**Finding the right biaxial strain in the (10-10) plane for a target density of GaAs (wurtzite)**

We want to find the biaxial strain in the (10-10) plane at which GaAs (wurtzite) has a density of 4.940 g/cm³, to within 0.010 g/cm³. The calculations use PBE in GPAW 26.7.0. In this set of calculations, runs are possible at -2, -1, 0, +1 and +2 % and nowhere in between.

Starting at 0 %, we obtain 5.008 g/cm³. We are too high at the moment. Recall that stretching a crystal usually lowers its density. Following that, we try +1 % next, which gives 4.935 g/cm³. This is within the tolerance, and no further runs are needed. Interpolated between the runs, the setting for exactly 4.940 g/cm³ comes out near +0.93 %.